## Finding the pressure that gives PdTe2 (CdI2 type) a chosen c-axis Drude plasma energy

The question here is which pressure brings the c-axis Drude plasma energy of PdTe2 (CdI2 type) to 5.64 eV within 0.09 eV. It is answered with PBE calculations in VASP. At settings other than 0, 1.5, 3 and 6 GPa, no runs could be done.

Starting at 0 GPa gives a value of 4.89 eV. With the first run at the limit of the range and its value too low, only the settings on the far side were left to try. 1.5 GPa came next and gave 5.21 eV.

The last two runs give a linear estimate of about 3.5 GPa. The nearest setting to this is 3 GPa, where the result is 5.44 eV. Going in the same direction, the next run is at 6 GPa, since the last step was not large enough. The result is 5.89 eV. The neighbouring settings 3 GPa and 6 GPa gave results on either side of 5.64 eV, but neither came within the tolerance. The closer of the two was 3 GPa, with 5.44 eV. A straight line between the two results reaches 5.64 eV at about 4.3 GPa.